## NaN3 (R-3m): setting the effective hole mass by pressure

The aim is to find the pressure at which the effective hole mass of NaN3 (R-3m) reaches 1.732 mₑ, to within 0.020 mₑ. Calculations with r2SCAN in VASP are used for this. Only the following settings can be calculated: 0, 2.5, 5, 7.5 and 10 GPa.

A first run at 0 GPa yields 2.119 mₑ. An extreme setting was tried first and gave too high a value. The remaining options all lie on one side, so 2.5 GPa comes next: 1.973 mₑ. From the last two runs, a linear estimate places the target at roughly 6.6 GPa. The run at 7.5 GPa, the nearest setting, yields 1.743 mₑ. That meets the target of 1.732 mₑ within the tolerance, and the search stops after three runs.